**Search over strain along [111] under uniaxial stress for a given band gap of KTaO3 (cubic perovskite)**

The aim is to find the strain along [111] under uniaxial stress at which the band gap of KTaO3 (cubic perovskite) reaches 2.03 eV, within 0.01 eV. This is determined from PBE calculations in VASP. The available settings are limited to -4.5, -3, -1.5 and 0 %.

Starting at 0 %, the result is 2.11 eV. The first run used the setting at one end of the range. Its value was too high. Only settings on one side are left, so -1.5 % is next. It gives 2.07 eV. The linear estimate from the last two runs is about -3.0 %. The closest setting that can be run is -3 %, and it gives 2.02 eV. The value falls inside the tolerance, which ends the search.

The table below lists all runs described above in the order they were performed.

```
strain (%)	band gap (eV)
0	2.11
-1.5	2.07
-3	2.02
```